Which share of Al replaced by Hg gives Al2SbAs (P-4m2) a lattice parameter c of 6.34 Å, within 0.02 Å? Runs with PET-OMat-S in UPET 0.3.1 are used to find it. Runs are available only at 0, 5, 12.5 and 25 %.

Starting at 12.5 %, the calculation gives 6.12 Å.

The value is below the target. The direction is not yet known. A second run at 5 % gives 6.04 Å.

The direction was wrong. At 25 %, on the other side, the result is 6.34 Å.

The target of 6.34 Å is reached within the tolerance. The search ends here after three runs.